Dependence of the band gap of Al2O3 (R-3c) on strain along [0001] under uniaxial stress

The search determines the strain along [0001] under uniaxial stress at which the band gap of Al2O3 (R-3c) reaches 5.77 eV to within 0.02 eV, using WC calculations in FLEUR. Structures had previously been relaxed with PBE. Values exist only at 0, +1.5, +3 and +4.5 %, with no intermediate settings.

The first run, at +4.5 %, gives 5.29 eV. With the first run at the end of the range already too low, the remaining candidates lie on one side. Of these, +3 % comes next and gives 5.48 eV. Going further in the same direction, the run at 0 % gives 5.78 eV. This is within the tolerance of the target, and the search ends.